Question: at which strain along [001] under uniaxial stress does the volume per atom of Co3Rh (Pmm2) reach 11.82 Å³, within 0.01 Å³? Answered by calculations with MACE-MPA-0 in MACE 0.3.16. The admissible settings are -3, -1.5, 0, +1.5 and +3 %, and no others.

First run, at +3 %: 12.08 Å³. The value so far is too high. Since stretching a crystal usually gives it more volume, the next setting is +1.5 %, on the side this indicates. It gives 12.00 Å³. Estimate (straight line, last two runs): −1.9 %. Available setting closest to it: −1.5 %, with 11.84 Å³. Right direction, too short. Next run at −3 %: 11.78 Å³. The target 11.82 Å³ falls between the results for −3 % and −1.5 %, which are adjacent settings. Both miss the tolerance. Closest: −1.5 %, at 11.84 Å³. A straight line between the two results crosses the target near −2.0 %.